Problem: from 14 crystals that contain hafnium, find a crystal with a mean nearest-neighbour distance of 2.2632 Å (tolerance 0.0200 Å). The mean nearest-neighbour distance is computed with PBEsol in GPAW for one candidate at a time. The mean atomic mass of each candidate is already known and listed below.

| candidate | structure | mean atomic mass (u) |
|---|---|---|
| HfTiC | R3m | 79.46 |
| SrHfTiSnO6 | F-43m | 52.87 |
| HfOs | CsCl type | 184.36 |
| Hf4TeSe7 | Cm | 116.20 |
| HfCo | CsCl type | 118.71 |
| HfTaCo4Ge4 | Cmmm | 88.57 |
| KLaHf2O6 | I-42m | 63.10 |
| HfTi3N4 | P4/mmm | 47.26 |
| HfTiSiN | R3m | 67.11 |
| HfTaMoC3 | P3m1 | 81.90 |
| CaHf2SnO6 | P4/mmm | 61.18 |
| Ca2HfSnO6 | P4mm | 47.34 |
| Zr3HfSe8 | Pm | 90.33 |
| Hf4Ti4CN7 | Amm2 | 63.47 |

For crystals that contain hafnium, earlier results indicate that a higher mean atomic mass mostly goes with a larger mean nearest-neighbour distance. The search uses this relation.

The search begins with HfTaCo4Ge4, and the result is 2.3925 Å. The last value is too high. Choosing a lower mean atomic mass leads to HfTiSiN, with a mean atomic mass of 67.11 u, which gives 2.2703 Å. Since this value is within the tolerance of the target, the crystal is the one sought, found after two runs.